# Finding the right thickness of a film with (101) faces for the density of states near the Fermi level of MoGe2 (I4/mmm)

For MoGe2 (I4/mmm), we want a density of states near the Fermi level of 0.517 states/eV per atom (within 0.008 states/eV per atom) and ask which thickness of a film with (101) faces gives it. Calculations with r2SCAN in VASP were used to find out. All crystal structures come from an earlier relaxation with PBE. Our choice was restricted to the settings we could actually run, which were 6.2, 9.3, 12.4 and 15.5 Å.

The first run, at 6.2 Å, gives 0.731 states/eV per atom. The value from the first run, at the extreme setting, was too high. With only one direction left to go, we moved on to 12.4 Å. This run gave 0.502 states/eV per atom. With the target between the values at 6.2 Å and 12.4 Å, the obvious next step is 9.3 Å, which lies in between: 0.521 states/eV per atom. This meets the target of 0.517 states/eV per atom within the tolerance, which ends the search.